The task is to determine at which share of Th replaced by Y the density of states near the Fermi level of ThN (rock salt) comes to 0.37 states/eV per atom within 0.01 states/eV per atom. Each run is an r2SCAN calculation in the unnamed code. The setting cannot be varied freely here, because results can be obtained at 0, 25, 50 and 75 % and at no other values.

The first run, at 75 %, gives 0.17 states/eV per atom.

With the first setting taken from one end of the range, the value it gives is too low, and so the search can only continue in one direction. Moving on to 50 %, we obtain 0.26 states/eV per atom.

From a linear estimate through the last two runs, the target should lie near 19 %. The closest setting on offer is 25 %, which gives 0.37 states/eV per atom.

The result lies within the tolerance, and the search for 0.37 states/eV per atom is complete after three runs.